**Locating a target surface energy among films that contain manganese**

The search concerns 12 films that contain manganese, of which one with a surface energy of 2.57 J/m² (within 0.05 J/m²) is wanted. Each surface energy is calculated separately with SevenNet-0 in SevenNet. The mean nearest-neighbour distance of each candidate is known from earlier calculations and is listed below.

```
candidate       crystal structure    film  mean nearest-neighbour distance (Å)
MnNiAs(110)          half-Heusler  10.0 Å                                2.392
MnFe3NiPt(110)               P4mm   5.4 Å                                2.432
MnFe2Ni9(0001)              P-3m1  18.2 Å                                2.483
Mn2AlB2(100)                 Cmmm   5.7 Å                                2.017
MnCoSn(11-20)            P6_3/mmc   4.3 Å                                2.518
MnNi(110)               CsCl type   8.1 Å                                2.480
MnCo(11-20)               WC type   4.9 Å                                2.427
Mn2AlW(110)               Heusler   8.3 Å                                2.515
Na2MnCl4(010)                Pbam  18.1 Å                                2.594
MnPd(110)               CsCl type  13.0 Å                                2.670
MnNiGe(11-20)            P6_3/mmc   6.1 Å                                2.452
Nb2Mn(0001)                 P-3m1   8.5 Å                                2.533
```

Earlier results for films that contain manganese indicate that a larger mean nearest-neighbour distance mostly comes with a lower surface energy, and the candidates are chosen with this in mind.

The search starts with Nb2Mn(0001), giving 2.20 J/m². As the value is too low, MnNiGe(11-20) is calculated next, its mean nearest-neighbour distance being smaller at 2.452 Å. The result is 1.31 J/m². The value obtained for MnNiGe(11-20) does not follow the expected tendency and moves away from the target. The mean nearest-neighbour distance alone is thus not decisive, and the search proceeds. As the value is too low, MnNiAs(110) is calculated next, its mean nearest-neighbour distance being smaller at 2.392 Å. The result is 1.15 J/m². With MnNiAs(110), the search moves away from the target despite the rule of thumb, indicating that the mean nearest-neighbour distance is not all that counts. Further candidates are considered. As the value is too low, Mn2AlB2(100) is calculated next, its mean nearest-neighbour distance being smaller at 2.017 Å. The result is 2.55 J/m². The target is met by this crystal, so no further candidates are examined.